Which biaxial strain in the (100) plane gives HfNbSn2S8 (Cm) a strain normal to the plane of 0.3 %, within 0.1 %, is determined here by calculations with PBE+D3(BJ) in VASP. Runs could be performed at -1, -0.5, +0.5 and +1 % and at no other settings.

A first calculation at −1 % gives 0.6 %.

The value so far was too high. Since a crystal that is stretched in a plane usually gets thinner across it, the next run moved to −0.5 %, which gave 0.3 %. The result falls within the tolerance, which concluded the search.